This entry seeks the thickness of a film with (110) faces at which ZnS (zinc blende) has an electron affinity of 4.10 eV. A deviation of 0.02 eV is accepted. The runs use LDA in VASP 6.6.1. Relaxation of the structures was done separately, with r2SCAN. The permitted settings are 3.9, 7.7, 11.6 and 15.4 Å. Runs at other settings are not possible.

Run one is at 3.9 Å. It gives 3.56 eV. The first setting tried was the outermost one available. The value it produced was too low. Only one direction is left open. The next run uses 11.6 Å and returns 4.03 eV. More of the same change is needed. At 15.4 Å the value is 4.09 eV. This value counts as a match for the target of 4.10 eV. The search ends here.